Looking through crystals of space group R3m for a target density

Here is how I searched the 10 crystals of space group R3m for one with a density of 13.11 g/cm³, to within 0.40 g/cm³. Each density was calculated separately with PBEsol in the unnamed code.

For every candidate the mean atomic mass was already available, as the table below shows.

```
candidate	mean atomic mass (u)
Ni3Cu3Sn2	76
NiPd2Pt	117
SrZnGaPt	104
HfVWC2	87
CoNi4Pd8Pt3	108
Mg2Zn2Te3Se	80
NiS	45
CaSbCN	47
TaCu3SeS3	68
ZrSnS3	61
```

Among crystals of space group R3m, a higher mean atomic mass has mostly gone with a higher density in earlier results, which helped decide which candidate to try.

The search began with TaCu3SeS3, at 5.54 g/cm³.

To bring the value up, the next candidate needed a higher mean atomic mass, so I took NiPd2Pt (117 u), which gave 14.08 g/cm³.

On a straight line through the previous two points the target falls at a mean atomic mass of about 111 u. Taking the nearest candidate left, CoNi4Pd8Pt3 (108 u), gave 13.29 g/cm³.

This time the result was 13.29 g/cm³ for CoNi4Pd8Pt3, close enough to 13.11 g/cm³, and three runs had been enough.